At which biaxial strain in the (0001) plane does the mean nearest-neighbour distance of CdZnS2 (R3m) reach 2.360 Å, within 0.001 Å? This is answered by calculations with PET-OMAD-S in UPET 0.3.1. The possible settings for a run are limited to -3, -2, -1 and 0 %, so the answer has to be found among these values.

Starting at 0 %, the result is 2.371 Å. So far the result is too high. It is known that stretching a crystal usually moves its atoms apart. The search therefore continues with -1 %, and the calculation returns 2.364 Å.

From the last two results a linear estimate of -1.6 % follows. The nearest available setting to this is -2 %, which gives 2.357 Å. The target of 2.360 Å lies between the results for -2 % and -1 %, which are neighbouring settings, but neither result is within the tolerance. The closest is -2 %, with 2.357 Å. A straight line between the two results reaches the target at about -1.6 %.